Which of 12 crystals that contain titanium has a formation energy of -0.5091 eV/atom, within 0.0400 eV/atom? We answer this by calculating the formation energy of one candidate after another with PET-MAD-S 1.6 in UPET 0.3.1. Earlier calculations give the mean nearest-neighbour distance for every candidate, as listed in the following table.

| candidate | structure | mean nearest-neighbour distance (Å) |
|---|---|---|
| TiMo3 | Immm | 2.704 |
| TiSi2 | fluorite | 2.561 |
| TiGa6W | C2/m | 2.637 |
| MgZr2Ti | P4/mmm | 3.046 |
| HfTi2VN4 | Pmm2 | 2.124 |
| TiAl6Ru3 | Amm2 | 2.569 |
| HfTi2TaSi4Ge4 | C222 | 2.592 |
| ZrTiNb2Si4 | Pmmm | 2.611 |
| Ti4C3 | Cmmm | 2.118 |
| TiRu2Mo | P4/mmm | 2.644 |
| TiNbSi4 | Pmma | 2.496 |
| TiSiN | I-4m2 | 1.933 |

Earlier results for crystals that contain titanium show that those with a larger mean nearest-neighbour distance mostly have a higher formation energy. This guides the choice of candidates.

The calculation begins with TiRu2Mo and yields -0.3155 eV/atom. Since the result exceeds the target, the next candidate has a smaller mean nearest-neighbour distance. This is TiNbSi4 (2.496 Å), which gives -0.5063 eV/atom. The search is thus complete after two runs, with this crystal as the result.